**BaSeO4 (F-43m): setting the change in volume per atom by pressure**

We look for the pressure that gives BaSeO4 (F-43m) a change in volume per atom of -13.286 %, to within 0.400 %. Each run is a PBEsol calculation in Quantum ESPRESSO 7.5. For this search, the available settings are 2.5, 5, 7.5 and 10 GPa. Values in between cannot be calculated.

At 7.5 GPa, the first run gives -11.146 %. That is too high. One run does not show which way to go. So a second run follows at 2.5 GPa. It gives -4.767 %.

Draw a straight line through the last two results. It hits the target at about 9.2 GPa. We run the nearest setting, 10 GPa, and get -13.530 %. It meets the tolerance. In total the search took three runs.